## Search over strain along [001] under uniaxial stress for a chosen transverse strain in Si2GeSn3N8 (Pm)

Search over the strain along [001] under uniaxial stress for Si2GeSn3N8 (Pm), target transverse strain -0.603 %, tolerance 0.070 %. Method SevenNet-0, program SevenNet. The calculations can be done at -2, -1, +1 and +2 % and at no other settings.

Starting at -2 %, the result is 0.677 %. With the value too high, -1 % is taken next, since a crystal that is stretched in one direction usually shrinks across it. Obtained: 0.338 %. From a linear estimate through the last two points, the target lies at about +1.8 %. The nearest setting available is +2 %, which gives -0.626 %. That meets the target -0.603 % within tolerance. Search stopped after three runs.